**Looking through crystals of space group I-4 for a given effective electron mass**

We look for an effective electron mass of 2.7 mₑ, to within 0.1 mₑ, among 9 crystals of space group I-4, calculating the candidates one by one with PBE in GPAW 26.7.0. From earlier calculations, the band gap of each candidate is already known, and the table below lists these values.

| candidate | band gap (eV) |
|---|---|
| Zr2HfTiO8 | 3.4 |
| WMoPb2O8 | 2.9 |
| In2CdSe4 | 1.0 |
| SiGe4SnN8 | 1.4 |
| LiIn2CuS4 | 0.7 |
| Ba2WTeO8 | 3.1 |
| VBi2AsO8 | 2.4 |
| LuYV2O8 | 2.6 |
| ZrSi4GeN8 | 2.2 |

To choose the next candidate, we rely on a trend seen in earlier results for crystals of space group I-4: a larger band gap mostly comes with a larger effective electron mass.

We start with LiIn2CuS4, which gives 0.1 mₑ. Since this falls short, the next candidate should have a larger band gap. We take WMoPb2O8, with 2.9 eV, and get 1.2 mₑ. That is too low, so next comes a crystal with a larger band gap: Zr2HfTiO8, whose band gap is 3.4 eV. It gives 2.8 mₑ. This crystal meets the target of 2.7 mₑ within the tolerance, which ends the search after three runs.